For SiGe4C3 (Pmm2), the pressure is sought at which the mean nearest-neighbour distance comes to 1.9021 Å, with a tolerance of 0.0007 Å. The runs are r2SCAN+rVV10 calculations performed in VASP 6.6.1. Within the present scheme, calculations are possible exclusively at 0, 2, 4 and 8 GPa.

The initial run is made at 0 GPa and yields 1.9111 Å.

The current value is too high. It is known that pressure usually brings the atoms closer together. The search therefore moves to 4 GPa, which yields 1.9024 Å.

With this result inside the tolerance, the search ends.